We look for the strain along [110] under uniaxial stress at which CuAgSn (I4/mmm) has a volume per atom of 18.54 Å³. A difference of 0.01 Å³ is allowed. The runs use PET-MAD-S 1.6 in UPET 0.3.1. The choice is limited to -1, 0, +1 and +2 %. A run at a setting in between is not possible.

The first setting is 0 %. It gives 18.42 Å³.

From physics we know that stretching a crystal usually gives it more volume. The current value is too low, so we move to +1 %. The result is 18.48 Å³.

A linear estimate puts the target at about +2.0 %. We choose the nearest setting, +2 %. The run gives 18.54 Å³.

This meets the target. The search is over after three runs.

The runs are summed up in the table that follows. They appear in the order in which they were made.

```
strain (%)  volume per atom (Å³)
0                          18.42
1                          18.48
2                          18.54
```